This run series determines the pressure at which the reflectance at 589 nm of CaAg2S2 (P-3m1) reaches 27.71 %, within 0.10 %. Each run is an LDA calculation in Elk 10.4.9. The structures used here come from a prior relaxation with HSE06. Only the settings 0, 5, 10 and 20 GPa are available for runs.

The starting setting is 0 GPa. The calculated value there is 25.33 %. With 5 GPa, the second run gives 25.98 %. It is chosen because the first run, made at the end of the range, gave a value that is too low. Only one side of the range was left to search.

The linear estimate through the two latest points is 18.3 GPa. Rounded to an available setting, this is 20 GPa. The calculation there gives 27.65 %. The result 27.65 % at 20 GPa meets the target. In total, three runs were made.

The runs described above are listed below in chronological order.

| pressure (GPa) | reflectance at 589 nm (%) |
|---|---|
| 0 | 25.33 |
| 5 | 25.98 |
| 20 | 27.65 |